Screening films with (001) faces for a specified electron affinity

Among 12 films with (001) faces, a crystal is sought with an electron affinity of 2.51 eV, within a tolerance of 0.20 eV. The electron affinity of each candidate is calculated in turn with WC, using GPAW. Prior to these calculations, all structures were relaxed with PBE.

The band gap of each candidate is known from earlier calculations and is listed below.

\begin{tabular}{lrrr}
\hline
candidate & crystal structure & film & band gap (eV) \\
\hline
LiAlO2(001) & P4\_12\_12 & 6.3 Å & 3.82 \\
BiS2(001) & C2/m & 13.2 Å & 1.10 \\
MgF2(001) & rutile & 7.7 Å & 6.05 \\
Ti3Se2O4(001) & – & 7 Å, Se at the surface & 0.54 \\
Mg3Si3S2O7(001) & – & 7 Å, S at the surface & 1.68 \\
Si(001) & diamond & 10.9 Å, H-capped & 1.12 \\
BiF3(001) & Pnma & 7.6 Å & 4.26 \\
Ti3S2O4(001) & – & 7 Å, S at the surface & 0.98 \\
PbSe(001) & rock salt & 15.5 Å & 0.65 \\
KNaSe(001) & Pnma & 8.8 Å & 1.82 \\
HfTiO4(001) & P2\_1/c & 10.4 Å & 2.53 \\
MgTi2O5(001) & Cmcm & 5.1 Å & 2.59 \\
\hline
\end{tabular}

In earlier results for films with (001) faces, the band gap and the electron affinity mostly move in opposite directions, those with a larger band gap having a smaller electron affinity. This serves as a guide to the choice.

BiS2(001) is calculated first and gives 3.80 eV. This result is too high, so a crystal with a larger band gap is taken next: MgTi2O5(001), with a band gap of 2.59 eV. It gives 3.47 eV. Being too high, this value points to a crystal with a larger band gap. LiAlO2(001), with 3.82 eV, is calculated next and gives 2.52 eV. This crystal thus satisfies the criterion, and the search ends here.